Band gap of YAuO2 (P6_3/mmc) as a function of biaxial strain in the (0001) plane

The aim is to set the biaxial strain in the (0001) plane so that YAuO2 (P6_3/mmc) reaches a band gap of 4.690 eV, to within 0.010 eV. Calculations with GLLB-SC in GPAW are used for this. Structural relaxation was done first, with PBEsol, not with the method used for the values here. Runs are only possible at -0.5, 0, +0.5 and +1 %.

We start at 0 %. The result is 4.778 eV. That is too high. One run cannot show which way to go, so we try a second setting, at -0.5 %. It gives 4.689 eV. That lies within the tolerance. The search is complete after two runs.